Which of 14 crystals of three elements has a maximum zone-centre phonon frequency without LO shift of 813 cm⁻¹, to within 30 cm⁻¹? The maximum zone-centre phonon frequency without LO shift is calculated for one candidate at a time, with PET-OMat-S+D3(BJ) in UPET.

The mean atomic mass needs no calculation, as it is known for all candidates. It is shown in the table below.

```
candidate     structure  mean atomic mass (u)
In2PBr           Pmn2_1                  85.1
Hg2TeSe           P-4m2                 151.9
HfGe5N8            R-3m                  46.7
SnSiO4             Cmmm                  35.1
In2AsP              R3m                  83.9
LiZnP      half-Heusler                  34.4
GeSnAs2             R3m                  85.3
ZnIn2S4          P6_3mc                  60.5
Ga6Se5S              Cm                  70.4
ZnSiN2              R3m                  30.4
GaIn2Sb3         Cmc2_1                 110.8
TiPBr              P3m1                  52.9
Sb6Te8S            C2/m                 118.9
GaInSe2           P-6m2                  85.6
```

In earlier results for crystals of three elements, crystals with a higher mean atomic mass have usually had a lower maximum zone-centre phonon frequency without LO shift. The search makes use of this trend.

1. Our first candidate, ZnSiN2, gives 1012 cm⁻¹.
2. The result is above the target, so we move to a crystal with a higher mean atomic mass. We choose TiPBr (52.9 u), which gives 378 cm⁻¹.
3. From a straight line through the two most recent results, we need a mean atomic mass of about 37.5 u. SnSiO4, with 35.1 u, is the closest of the remaining candidates and gives 816 cm⁻¹.

As this falls within the tolerance, the search ends with this crystal, after three runs in total.